**Picking one of the crystals of space group Pmmm by its transverse speed of sound**

Which of 10 crystals of space group Pmmm has a transverse speed of sound of 3.52 km/s, within 0.09 km/s? The transverse speed of sound is computed one candidate at a time with PET-OMat-S in UPET.

The volume per atom of every candidate is already known from previous calculations:

```
candidate	volume per atom (Å³)
InAu2Pd	17.98
YSc2AlN4	11.65
NiRhRu2	13.18
MnFe3Co2Pt2	12.90
TiAlCoMo	14.05
HfTaGa4	17.30
Cs2SnPbI3Cl3	44.30
Hf2TiNbO8	12.14
AlIrWMo	15.08
Ta2SiGe	16.47
```

Going by past results for crystals of space group Pmmm, those with a larger volume per atom mostly show a lower transverse speed of sound, and the candidate is chosen accordingly. First up: AlIrWMo, giving 2.63 km/s. Too low. A smaller volume per atom should help, so the next candidate is YSc2AlN4, with a volume per atom of 11.65 Å³. It gives 5.24 km/s. A straight line through the last two results puts the target at a volume per atom of about 13.91 Å³. Closest among those left is TiAlCoMo (14.05 Å³), which gives 2.91 km/s. A linear estimate from the last two points gives a volume per atom of about 13.42 Å³. NiRhRu2 (13.18 Å³) is nearest and gives 3.47 km/s. That is the one, so no further candidates need to be checked.